This memo tracks a search through 11 crystals of four elements for a band gap of 0.73 eV, within 0.10 eV. Each candidate is run separately with mBJ in VASP. The crystal structures had been relaxed beforehand with r2SCAN. Each candidate's mean atomic mass is known beforehand and is listed here.

<table>
<tr><th>candidate</th><th>structure</th><th>mean atomic mass (u)</th></tr>
<tr><td>Al2GaIn5Se8</td><td>C2</td><td>83.10</td></tr>
<tr><td>K2SnPbF6</td><td>P4/mmm</td><td>51.81</td></tr>
<tr><td>Cd4Hg2Se5S</td><td>Cm</td><td>106.48</td></tr>
<tr><td>In4AgAu3O8</td><td>Imm2</td><td>80.38</td></tr>
<tr><td>V2WMoO10</td><td>P-4</td><td>38.69</td></tr>
<tr><td>Ta3NbAl4O16</td><td>Immm</td><td>41.65</td></tr>
<tr><td>Sr2TaAlO6</td><td>P4/mmm</td><td>47.92</td></tr>
<tr><td>Sc2AlInN4</td><td>Cmmm</td><td>35.97</td></tr>
<tr><td>ZrHfPb2O6</td><td>Fm-3m</td><td>78.01</td></tr>
<tr><td>TiSiGeO6</td><td>P2</td><td>27.18</td></tr>
<tr><td>Cu2HgSnTe4</td><td>Fmm2</td><td>119.60</td></tr>
</table>

Among crystals of four elements, those with a higher mean atomic mass mostly have a smaller band gap, judging by earlier results. That shapes which candidate we try.

For the first candidate, Al2GaIn5Se8, the band gap is 0.24 eV. The result is below target, so a lower mean atomic mass is called for. ZrHfPb2O6 has 78.01 u and comes out at 3.57 eV. Above target, so on to In4AgAu3O8, where the mean atomic mass is higher (80.38 u). It gives 0.74 eV. The search is done, since this crystal is the match. Total: three runs.